The question for TaMoTe4 (P-6m2) is at which biaxial strain in the (0001) plane its mean nearest-neighbour distance reaches 2.754 Å, within 0.001 Å. We answer it with rev-vdW-DF2 calculations in VASP. The calculations can only be run at the following settings: -2.4, -1.2, 0, +1.2 and +2.4 %.

The first run, at 0 %, gives 2.768 Å. Our current result is too high. We know from physics that stretching a crystal usually moves its atoms apart. This points to -1.2 % as the next setting, and the calculation gives 2.761 Å. The linear estimate from the last two runs is about -2.4 %. The nearest available setting is -2.4 %, and there the value is 2.754 Å. This is within the tolerance of the target, so the search ends here.